Exercise: choosing among crystals of space group P4/mmm by transverse speed of sound

Exercise: which of 8 crystals of space group P4/mmm has a transverse speed of sound of 3.4 km/s, within 0.1 km/s? The transverse speed of sound is calculated with GAM in VASP, one candidate at a time.

The mean atomic mass of each candidate is already known:

| candidate | mean atomic mass (u) |
|---|---|
| SrCa2AsN | 51 |
| VIr | 122 |
| CrIr | 122 |
| HfIr | 185 |
| SrCa2SbN | 61 |
| NbAl3Ni2 | 49 |
| TaAl3Ni2 | 63 |
| NiPt2Sn | 142 |

Earlier results for crystals of space group P4/mmm show mean atomic mass and transverse speed of sound mostly moving in opposite directions: a higher mean atomic mass, a lower transverse speed of sound. The next candidate is chosen accordingly.

Calculating VIr first yields a transverse speed of sound of 3.1 km/s. Since the value is too low, TaAl3Ni2 follows, its mean atomic mass being lower at 63 u. It yields 3.5 km/s. This is the one looked for. It agrees with 3.4 km/s within the tolerance.